# Matching a wanted maximum zone-centre phonon frequency without LO shift among crystals of space group P-6m2 that contain boron

Can one of 11 crystals of space group P-6m2 that contain boron reach a maximum zone-centre phonon frequency without LO shift of 882.52 cm⁻¹? A match within 10.00 cm⁻¹ counts. We test candidates one after another with PET-OMat-S, run in UPET.

Past calculations have worked out the bulk modulus for each of these crystals. The table below collects them.

| candidate | bulk modulus (GPa) |
|---|---|
| VWB4 | 290.89 |
| VMoB4 | 278.91 |
| Cd3Ge3B2C2 | 83.65 |
| ZrWB4 | 253.02 |
| CrMoB4 | 294.62 |
| NbWB4 | 289.61 |
| TaWB4 | 294.86 |
| TaMoB4 | 286.54 |
| Zn3Ge3B2C2 | 101.30 |
| VBC | 274.49 |
| CrFeB4 | 262.17 |

Earlier results for crystals of space group P-6m2 that contain boron show a pattern. Those with a higher bulk modulus mostly have a higher maximum zone-centre phonon frequency without LO shift. This guides the choice of the next candidate.

The search begins with VMoB4. The calculation gives 950.56 cm⁻¹.

The result is above the target. We turn to a crystal with a lower bulk modulus: ZrWB4, at 253.02 GPa. Its result is 878.57 cm⁻¹.

The result is within the tolerance of the target value. This crystal is the answer.